The task is to find which of 13 films with (0001) faces has an ionisation energy of 6.72 eV, within 0.20 eV. We calculate the ionisation energy for one candidate at a time with PBEsol in ABINIT 10.8.3. Here are the band gaps of the candidates, all from earlier calculations.

```
candidate	crystal structure	film	band gap (eV)
Al2O3(0001)	R-3c	8.7 Å	4.861
Si2SeO3(0001)	–	7 Å, Se at the surface	2.322
Te(0001)	P3_121	6.0 Å	0.548
ScAl3O6(0001)	–	9 Å, Sc at the surface	1.952
Si2SO3(0001)	–	7 Å, S at the surface	2.847
Lu2O3(0001)	P-3m1	11.3 Å	3.676
Y2O3(0001)	P-3m1	17.3 Å	4.262
Al3InO6(0001)	–	9 Å, In at the surface	2.072
Al3GaO6(0001)	–	9 Å, Ga at the surface	3.921
C(0001)	P6_3/mmc	18.7 Å, H-capped	2.283
Si3N4(0001)	P6_3/m	4.4 Å	1.262
SiO2(0001)	–	7 Å, O at the surface	3.589
Ga2O3(0001)	R-3c	4.5 Å	2.386
```

The choice is guided by what earlier results show for films with (0001) faces: where the band gap is larger, the ionisation energy is mostly higher as well.

1. For Si3N4(0001), the first crystal we try, the result is 5.88 eV.
2. The value is below the target, so we go to a larger band gap. ScAl3O6(0001), with 1.952 eV, gives 2.98 eV.
3. The result for ScAl3O6(0001) breaks the rule of thumb, a reminder that the band gap is not the only factor. The search continues. We are below the target. The next crystal, Al2O3(0001), has a larger band gap (4.861 eV) and gives 6.68 eV.

With this result, the crystal we were after has been found.